# Finding the share of P replaced by Sb that gives AlIn3P4 (Pmm2) a chosen density

The question is which share of P replaced by Sb brings the density of AlIn3P4 (Pmm2) to 4.1 g/cm³, within 0.1 g/cm³. Calculations with MACE-MPA-0 in MACE answer it. The set of possible settings is limited to 0, 25, 50, 75 and 100 %.

The first run, at 50 %, gives 4.8 g/cm³.

The value is too high, and one run gives no direction. So the next run is at 100 %. It gives 5.2 g/cm³.

The step increased the distance to the target. The search reverses to 0 %, which gives 4.1 g/cm³.

This is close enough to 4.1 g/cm³. The search is complete.